Screening crystals of 5 elements for a target formation energy

Goal: a formation energy of -2.594 eV/atom, within 0.080 eV/atom, among 10 crystals of 5 elements. Candidates are run singly with PBEsol in GPAW.

Each candidate's mean atomic mass is known in advance:

| candidate | structure | mean atomic mass (u) |
|---|---|---|
| CdHgSnSe2S2 | C2 | 93.40 |
| ZrCuAgHgS4 | I-4 | 73.93 |
| CsRbPdBr5F | Imm2 | 82.59 |
| ZrHfGeSnO8 | I-4 | 49.09 |
| CsRbInAgBr6 | F-43m | 92.05 |
| Zn3Al3Sb2AsSe3 | Cm | 69.37 |
| ZrHfInTlO6 | Cm | 68.49 |
| TaW3Mo2B2P2 | Pm | 100.79 |
| LaCeAu2Bi2Sb2 | Pmm2 | 166.81 |
| In6BiSbAs2P2 | C2 | 102.62 |

Earlier results for crystals of 5 elements mostly pair a higher mean atomic mass with a higher formation energy. The next candidate is chosen on that basis. Starting with LaCeAu2Bi2Sb2, the calculated formation energy is -0.698 eV/atom. The value is too high. CdHgSnSe2S2, whose mean atomic mass is lower at 93.40 u, gives -0.375 eV/atom. CdHgSnSe2S2 shifted the value the wrong way. Mean atomic mass does not account for everything here. ZrHfGeSnO8 follows, chosen for its lower mean atomic mass of 49.09 u. Result: -2.628 eV/atom. This is close enough to -2.594 eV/atom. The crystal sought has been found after three runs.